## A search among crystals of three elements for a given mean nearest-neighbour distance

Among 11 crystals of three elements, one with a mean nearest-neighbour distance of 2.307 Å, within 0.040 Å, is sought. Calculations with PBEsol in VASP 6.6.1 are run one candidate at a time.

All candidates have a known mean atomic mass. The table gives these values.

```
candidate             mean atomic mass (u)
CoNi4Si10 (C2/m)                     38.30
Si2GeC3 (P6_3mc)                     27.47
CeIrAs (P6_3/mmc)                   135.75
V6PdPt (Pm-3)                        75.89
InCu3O2 (P2)                         56.24
Ag5Au4Sb3 (P3m1)                    141.04
Ba4Bi2O (I4/mmm)                    140.47
ZrTi7Si8 (Pmmm)                      40.69
HgGe4S5 (I4/mmm)                     65.14
CsMg4P3 (P4/mmm)                     40.38
VCoGe (half-Heusler)                 60.84
```

Among crystals of three elements, a higher mean atomic mass mostly goes with a larger mean nearest-neighbour distance. This follows from earlier results and guides the search. For CeIrAs, the first candidate, the calculated mean nearest-neighbour distance is 2.670 Å. This is too high, so the next candidate has a lower mean atomic mass: V6PdPt, with 75.89 u. It gives 2.439 Å. A linear estimate from the last two results gives a mean atomic mass of about 41.68 u. The closest remaining candidate is ZrTi7Si8, at 40.69 u. It gives 2.614 Å. ZrTi7Si8 does not follow the rule of thumb. Its result lies further from the target, which shows that the mean atomic mass is not all that counts. The search continues. Since the value is too high, we move to a lower mean atomic mass. The candidate is CoNi4Si10 (38.30 u), which gives 2.308 Å. This matches the target of 2.307 Å. The search stops with this crystal.